Locating a specified longitudinal speed of sound among crystals that contain silicon

Among 12 crystals that contain silicon, one with a longitudinal speed of sound of 3.25 km/s, within 0.10 km/s, is sought. Calculations use PET-OMAD-S in UPET, one candidate per run. Volume per atom for each candidate, from earlier calculations:

| candidate | structure | volume per atom (Å³) |
|---|---|---|
| CaCu2Si2 | Fmmm | 15.708 |
| Zr2HfSi3N8 | P1 | 11.558 |
| CoNi3Si8 | Pm-3m | 12.829 |
| SiP2 | Pa-3 | 15.301 |
| In2PdSi2 | P-3m1 | 20.088 |
| SrPt2Si | P6_222 | 19.822 |
| ZrPt3Si3Ge | Pm | 15.730 |
| ScHfNi4Si4 | Cmmm | 13.391 |
| TaSiBi | P4/nmm | 19.210 |
| SrMgSi | P4/nmm | 25.067 |
| Ba3Si2 | P4_32_12 | 31.956 |
| ZrTi3Si3Ge | Pm | 15.504 |

For crystals that contain silicon, earlier results show that those with a larger volume per atom mostly have a lower longitudinal speed of sound. The next candidate is chosen on this basis.

ScHfNi4Si4 is calculated first. Its longitudinal speed of sound is 5.91 km/s. Since the value exceeds the target, SrMgSi is chosen next for its larger volume per atom of 25.067 Å³. Result: 5.26 km/s. To bring the value down, a crystal with a larger volume per atom is taken: Ba3Si2, at 31.956 Å³. Its result is 3.32 km/s. This crystal is the one sought. The search is complete.